Looking for the pressure that puts the band gap of SrZr2PbO6 (P4/mmm) at 3.21 eV to within 0.01 eV, using BLYP calculations in SIESTA. The crystal structures were relaxed beforehand with PBE. The available settings are limited to 0, 3, 6, 9 and 12 GPa, and the answer must be sought among these.

The first run, at 0 GPa, gives 3.05 eV. Since the first run already used an extreme setting and its value was too low, the search can only move one way. 6 GPa is next and gives 3.17 eV.

The linear estimate says about 8.0 GPa. We ran the nearest available setting, 9 GPa, and got 3.21 eV. Close enough to 3.21 eV, so we're done.